### Adjusting strain along [010] under uniaxial stress to set the transverse strain of ZnSnSeC (I2_12_12_1)

For ZnSnSeC (I2_12_12_1), the strain along [010] under uniaxial stress giving a transverse strain of 0.598 %, within 0.060 %, was sought. The runs used PBE in VASP. Runs were available for -1.5, -0.75, +0.75 and +1.5 %, and only for these.

Starting at +0.75 %, the calculation returned -0.276 %. The value so far was too low. Because a crystal that is stretched in one direction usually shrinks across it, the next run used -1.5 %, which gave 0.565 %. This lay close enough to 0.598 %, and the search was ended after two runs.